I want the biaxial strain in the (111) plane at which the minimum direct gap of Li2S (antifluorite) reaches 4.24 eV, within 0.02 eV. I calculate it with PBE in FLEUR. Structural relaxation was done separately, with PBEsol. I can only run the calculation at -2.4, -1.2, 0, +1.2 and +2.4 %.

First run, at 0 %: 4.38 eV. The result is too high. With only one point I do not know which way to move, so I run +1.2 %: 4.24 eV. This is close enough to 4.24 eV. The search ends after two runs.